Calculations with PBEsol in Quantum ESPRESSO search 12 crystals of the Cu3Au type for an elastic constant C44 of 130 GPa, within 8 GPa, one candidate at a time.

The following table reports the volume per atom of each candidate as known from earlier calculations.

| candidate | volume per atom (Å³) |
|---|---|
| Au3Pb | 19.496 |
| Mn3Ge | 11.588 |
| TiPd3 | 14.476 |
| TiIr3 | 14.080 |
| HfRh3 | 14.744 |
| Cd3Mo | 18.086 |
| LaPd3 | 17.934 |
| VRh3 | 13.254 |
| NiCu3 | 11.002 |
| Zn3Au | 14.502 |
| Li3As | 14.986 |
| TiAl3 | 15.355 |

Earlier results indicate that, within crystals of the Cu3Au type, the elastic constant C44 is mostly lower where the volume per atom is larger. This trend guides the selection.

First in line is TiIr3, with a calculated elastic constant C44 of 254 GPa.

Since the value is too high, the search moves to Cd3Mo, whose volume per atom is larger at 18.086 Å³. Its result is 77 GPa.

Since the value is too low, the search moves to TiAl3, whose volume per atom is smaller at 15.355 Å³. Its result is 83 GPa.

That is too low, so the next candidate has a smaller volume per atom: Zn3Au, at 14.502 Å³. It gives 28 GPa.

Against expectation, Zn3Au lands further from the target. The volume per atom alone does not govern the result, so we keep searching. To raise the result, the next candidate is TiPd3, whose volume per atom of 14.476 Å³ is smaller. It gives 128 GPa.

This meets the target of 130 GPa, so this crystal is the one sought.